Which biaxial strain in the (001) plane gives PdAs2 (I4/mmm) a density of 8.35 g/cm³, to within 0.01 g/cm³? Calculations with PBE+D3(BJ) in VASP 6.6.1 are used to find out. Consider only -1.2, 0, +1.2 and +2.4 %, since runs at any other setting are not possible here.

The run at -1.2 % returns 8.43 g/cm³.

With the value too high, the next setting is chosen on the side indicated by the fact that stretching a crystal usually lowers its density. This is +1.2 %, and the result is 8.27 g/cm³.

A straight line through the last two runs reaches the target at about 0.0 %. The nearest available setting is 0 %, which gives 8.35 g/cm³.

The value is accepted. In total, three runs were made.